The question is which of 10 crystals of space group Cm reaches a density of 4.682 g/cm³ within 0.100 g/cm³. Calculations with SevenNet-l3i5 in SevenNet address one candidate at a time. The table lists the mean atomic mass of each candidate, known beforehand.

\begin{tabular}{lr}
\hline
candidate & mean atomic mass (u) \\
\hline
Al5NiCu & 36.74 \\
Ga4In2AsP5 & 61.53 \\
ZnCd2Hg3Te3Se3 & 125.97 \\
Si11Sn & 35.64 \\
In7SbAs2P4 & 85.66 \\
Rb6ScAlO6 & 48.62 \\
Al2AsN & 35.72 \\
GaInBiP & 106.12 \\
BiSb5As6 & 105.61 \\
Cd4Se3S & 89.83 \\
\hline
\end{tabular}

For crystals of space group Cm, earlier results indicate that mean atomic masses and densities mostly rise together. Candidates are chosen accordingly.

Starting with BiSb5As6, the calculation gives 6.198 g/cm³.

Above target. Ga4In2AsP5, whose mean atomic mass is lower at 61.53 u, gives 4.426 g/cm³.

Below target. In7SbAs2P4, whose mean atomic mass is higher at 85.66 u, gives 4.965 g/cm³.

Outcome: no match. Expected mean atomic mass: 61.53 u to 85.66 u, based on results to date and the rule guiding the search. Untried candidates in this interval: none. Closest: Ga4In2AsP5, at 4.426 g/cm³. Total: three runs.